Target minimum direct gap in crystals that contain silicon

Using PBE in VASP, the minimum direct gap is calculated for candidates from 16 crystals that contain silicon in turn until one lies within 0.100 eV of 1.079 eV.

The candidates and their known mean atomic mass are as follows.

```
candidate             mean atomic mass (u)
Mg2SiSn2O8 (C2/m)                     34.0
HfSi4C5 (Cm)                          35.1
SiCO4 (P2_1)                          17.3
Mg2In2CdSiO8 (Cm)                     39.1
TiSi2SnO8 (P3)                        29.2
Si3Ge5 (P-43m)                        55.9
ZrSiO4 (I4_1/a)                       30.6
SiGeSn2O8 (R3m)                       38.8
SnSiO4 (I4_1/amd)                     35.1
HfSi2GeO8 (P2/m)                      36.3
Y2Si3P4O3 (P-42_1m)                   36.2
Si7Ge (P-4m2)                         33.7
Si5GeSn2 (Pm)                         56.3
NaSi (I4_1/acd)                       25.5
HfSi2SnO8 (Cmmm)                      40.1
VCoSi (half-Heusler)                  46.0
```

The candidates are crystals that contain silicon. For such crystals that contain silicon, earlier results link a higher mean atomic mass with a smaller minimum direct gap in most cases. The choice relies on this link.

The first calculation, for SiCO4, yields a minimum direct gap of 5.822 eV. To bring the value down, VCoSi is calculated next, with a higher mean atomic mass of 46.0 u. It yields 1.035 eV. With this result the target of 1.079 eV is met, and the search stops after two runs.